This section searches 10 crystals that contain germanium for a band gap of 0.704 eV, with a tolerance of 0.030 eV. The band gap of each candidate is computed in turn with SIESTA at the optB88-vdW level. Structural relaxation had been carried out beforehand with rev-vdW-DF2.

Known values of mean atomic mass for each candidate are given in the table.

| candidate | mean atomic mass (u) |
|---|---|
| GeSnSeS (P2_1/m) | 75.6 |
| Ge4Te3S (Pm) | 88.2 |
| ScGe2SbSe5 (P3m1) | 78.5 |
| Sc2Ge2Se5 (P-3m1) | 70.0 |
| Sc2GeTe3Se (R3m) | 89.2 |
| GeBiSbTe4 (R3m) | 130.5 |
| ScGe2SbS5 (P3m1) | 52.5 |
| GaGeSbTe4 (R3m) | 110.6 |
| GeSe (R3m) | 75.8 |
| Sc2Ge2Te5 (P-3m1) | 97.0 |

Among crystals that contain germanium, a higher mean atomic mass has mostly gone together with a smaller band gap in earlier results, and the choice was made accordingly.

The first candidate is Ge4Te3S, with a band gap of 0.325 eV. Because the result is too low, Sc2Ge2Se5 is calculated next, as its mean atomic mass of 70.0 u is lower. It gives 0.958 eV. A straight line through the last two results puts the target at a mean atomic mass of about 77.3 u. Of the candidates left, ScGe2SbSe5 comes nearest, with 78.5 u, and it gives 0.695 eV. This is the crystal being searched for, and the search ends after three runs.